Calculations with VASP at the PBE level are employed to determine the biaxial strain in the (001) plane at which the volume per atom of Mg3ZnO4 (Pm-3m) equals 9.623 Å³ within 0.020 Å³. Calculations are available only at -3, -2, -1 and 0 %, so the answer has to be drawn from these settings.

At 0 %, the initial calculation yields 9.750 Å³. The result so far was too high, and since stretching a crystal usually gives it more volume, the next run used −2 %, which gave 9.525 Å³. Linear estimation from the two most recent results places the target near −1.1 %. The closest setting on offer is −1 %, where the result is 9.635 Å³. As this result falls within the tolerance around the target of 9.623 Å³, the search stopped at this point.